### Density of SrHfBi6 (P4/mmm) as a function of share of Bi replaced by Sb

Exercise: at which share of Bi replaced by Sb does the density of SrHfBi6 (P4/mmm) reach 9.054 g/cm³, within 0.200 g/cm³? We answer this with PET-OMat-S calculations in UPET 0.3.1. Consider only 0, 33.3, 66.7, 83.3 and 100 %, since runs at any other setting are not possible here.

Start with 0 %. The result is 10.296 g/cm³. The first value is too high, and it was obtained at an end of the range. Only one direction is left. Setting 33.3 % gives 9.375 g/cm³. We proceed further, to 66.7 %, because the previous step fell short. It gives 8.536 g/cm³. The target 9.054 g/cm³ is bracketed by the adjacent settings 33.3 % and 66.7 %, but no setting gives a result within the tolerance. Of the two, 33.3 % is closer, at 9.375 g/cm³. A linear estimate places the target at about 46 %.